This section determines the biaxial strain in the (0001) plane that brings the in-plane stress of NiO2 (P-3m1) to 5.5 GPa within 0.6 GPa. The calculations use PBE+D3(BJ) in VASP 6.6.1. The setting must come from the list -1.5, -0.75, +0.75 and +1.5 %, as these are the only values at which a run is possible.

The first run, at +0.75 %, gives 2.8 GPa. So far the value is too low. Given that more stretching needs more tensile stress, the search turns to +1.5 %, where the calculation yields 5.5 GPa. The value falls within the tolerance, which concludes the search.